## Searching crystals that contain hafnium for a set volume per atom

Among 11 crystals that contain hafnium, the aim was a volume per atom of 10.04 Å³ to within 0.30 Å³. Each candidate was calculated in turn with PET-OMAD-S in UPET. The known mean atomic mass of all candidates is given below.

| candidate | structure | mean atomic mass (u) |
|---|---|---|
| HfAu | P4/nmm | 188 |
| Zr2HfB6 | R-3m | 47 |
| HfNbN2 | P-6m2 | 75 |
| HfTiC | R3m | 79 |
| HfMoN2 | P-3m1 | 76 |
| HfGe | rock salt | 126 |
| Zr5Hf | P6/mmm | 106 |
| Hf3TiAl2C2 | P-3m1 | 83 |
| HfNbCN | P4/mmm | 74 |
| Hf3MoN4 | P-6m2 | 86 |
| Zr3HfSi4 | Pm | 71 |

The choice was guided by earlier results for crystals that contain hafnium: a higher mean atomic mass mostly went with a larger volume per atom.

1. The first candidate was HfNbN2, with a volume per atom of 10.88 Å³.
2. To bring the value down, we picked HfNbCN, with a lower mean atomic mass of 74 u, and obtained 11.25 Å³.
3. HfNbCN did not follow the rule of thumb, and its result moved away from the target. The mean atomic mass was clearly not all that mattered, and we kept going. Since the result was too high, we chose Zr3HfSi4, with a lower mean atomic mass of 71 u. It gave 17.14 Å³.
4. For Zr3HfSi4, the value went the wrong way, which showed that the mean atomic mass was not the only factor. We carried on. Since the result was too high, we chose Zr2HfB6, with a lower mean atomic mass of 47 u. It gave 9.97 Å³.

This crystal was the one sought, which ended the search.